### Targeting a given refractive index within crystals that contain nitrogen

To find a crystal with a refractive index of 2.22 within 0.01 among 8 crystals that contain nitrogen, candidates are calculated one after another with AM05 in VASP. Before these calculations, the geometries were relaxed with PBE.

Earlier calculations give the band gap of each candidate, listed in the table below.

| candidate | structure | band gap (eV) |
|---|---|---|
| Si3N4 | I-43d | 3.95 |
| ScGa2N3 | P6_3mc | 2.13 |
| GaAlN2 | P3m1 | 2.72 |
| Ge2SiN4 | I-42d | 2.39 |
| AlBN2 | P3m1 | 4.07 |
| AlGa2N3 | P6_3mc | 2.37 |
| Ge3N4 | I-43d | 1.64 |
| ScAlN2 | P3m1 | 3.17 |

Among crystals that contain nitrogen, a larger band gap mostly goes with a lower refractive index, according to earlier results. The search uses this trend to pick the next candidate.

The search opens with AlGa2N3, at 2.33. With the result above the target, the search moves to a larger band gap and takes ScAlN2 (3.17 eV), which gives 2.43. The step to ScAlN2 led away from the target, against the rule of thumb, so the band gap cannot be the whole story. The search carries on. A value that is too high calls for a larger band gap, so AlBN2, whose band gap is 4.07 eV, is calculated next, giving 2.22. This crystal meets the target of 2.22, so the search ends after three runs.